We search 15 sheets that contain sulfur for an interlayer binding energy of 0.382 J/m², within 0.010 J/m², running PET-OMat-S+D3(BJ) in UPET 0.3.1 for one candidate at a time. From earlier calculations, the layer spacing of each candidate is already known:

\begin{tabular}{lrr}
\hline
candidate & form & layer spacing (Å) \\
\hline
SiS2 & turned 180°, S over a deeper S & 5.7930 \\
WS2 & parallel, S over S & 6.6044 \\
HfSeS & parallel, Se over Hf & 6.0964 \\
ZrS2 & parallel, S over a deeper S & 5.7302 \\
In2SeS & turned 180°, Se over a hollow & 8.1239 \\
Bi2S3 & parallel, S over Bi & 9.2735 \\
ScGaS3 & parallel, S over Ga & 9.1305 \\
GaInS2 & parallel, S over a hollow & 7.8678 \\
PtSeS & turned 180°, Se over Se & 5.1432 \\
Bi2Se2S & parallel, Se over Se & 10.3911 \\
MoS2 & parallel, S over a hollow & 6.1052 \\
GeSeS & parallel, S over Se & 6.5396 \\
PtS2 & parallel, S over Pt & 5.2620 \\
GaInTeS & turned 180°, S over Te & 8.8682 \\
GaInSeS & parallel, Se over a hollow & 8.0061 \\
\hline
\end{tabular}

The choice is guided by earlier results for sheets that contain sulfur, where a larger layer spacing mostly went along with a lower interlayer binding energy. We start with GaInSeS. Its interlayer binding energy comes out as 0.298 J/m². The result is below the target, which points to a crystal with a smaller layer spacing. For WS2, with a layer spacing of 6.6044 Å, the value obtained is 0.380 J/m². This crystal meets the target, and the search ends after two runs.